The task: find one of 12 crystals of space group P-43m whose band gap is 1.42 eV, within 0.10 eV. We calculate candidates one by one with G0W0@PBE in VASP 6.6.1. All structures are first relaxed with PBEsol. Only then do we compute the values. The mean atomic mass of every candidate is already known. The table lists it.

```
candidate	mean atomic mass (u)
VCu3S4	46.2
Al3GaSb4	79.7
NbCu3S4	51.5
Be4Se3S	38.1
Li3NbS4	30.2
Si3SnC4	31.4
GaIn3P4	67.3
NaSrIn3P4	64.3
TaCu3S4	62.5
AlIn3P4	61.9
Si3GeC4	25.6
InB3N4	25.4
```

For crystals of space group P-43m, earlier results link the two properties: when the mean atomic mass is higher, the band gap is mostly smaller. We choose candidates with this in mind.

1. First we calculate NbCu3S4. We get 2.60 eV.
2. This is too high. So we pick a crystal with a higher mean atomic mass: GaIn3P4, with 67.3 u. It gives 1.38 eV.

This is the crystal we are looking for, so the search ends.